PBEsol calculations with VASP locate the biaxial strain in the (001) plane giving ReTcB4 (C2/m) a strain normal to the plane of -0.8 % (tolerance 0.1 %). Calculations are available only at -1.5, -0.75, +0.75 and +1.5 %.

The run at -0.75 % returns 0.4 %. The result so far is too high. Given that a crystal that is stretched in a plane usually gets thinner across it, +1.5 % is run next and yields -0.7 %. This meets the target of -0.8 % within tolerance, ending the search after two runs.